## A formation energy target and a screen of crystals of four elements

The question is which of 11 crystals of four elements has a formation energy of -0.7935 eV/atom, within 0.0900 eV/atom. The formation energy is calculated with LDA in VASP, one candidate at a time. For each candidate, the volume per atom is available from earlier calculations:

| candidate | volume per atom (Å³) |
|---|---|
| SiGe2SnO8 (Immm) | 9.63 |
| K2TaNbSe6 (P4/mmm) | 25.19 |
| Sr2TiSnO6 (I4/m) | 12.19 |
| Ba3NaBiO6 (R-3c) | 16.70 |
| BaSrTi2O6 (P4/mmm) | 11.96 |
| Al2In2As3P (R3m) | 24.25 |
| La2AlBiO6 (P4/mmm) | 13.42 |
| Sc3GaIn2N6 (C2/m) | 11.15 |
| ZrHf2Se5S (P3m1) | 23.01 |
| ScAlGa2O6 (R3) | 9.65 |
| BaCdSbF (P4/nmm) | 23.98 |

Going by earlier results for crystals of four elements, those with a larger volume per atom mostly have a higher formation energy. This guides which one to try.

First up is BaSrTi2O6, which gives -3.5591 eV/atom. Since the result is below the target, I picked K2TaNbSe6, with a larger volume per atom of 25.19 Å³, and got -0.7833 eV/atom. With that, the search is over, since this crystal meets the target within tolerance.